Finding the biaxial strain in the (100) plane that gives LaZnPO (P4/nmm) a chosen density

Using PBE in VASP, we look for the biaxial strain in the (100) plane at which the density of LaZnPO (P4/nmm) equals 5.659 g/cm³ to within 0.009 g/cm³. Only the settings -1, -0.5, 0, +0.5 and +1 % can be computed, and the search is restricted to these values.

At 0 %, the first calculation gives 5.696 g/cm³. The result so far is too high, and stretching a crystal usually lowers its density. On that basis the search continues with +0.5 %, which returns 5.653 g/cm³. This is within the tolerance, so the search ends here. If we interpolate between the runs, the setting for exactly 5.659 g/cm³ comes out at about +0.430 %.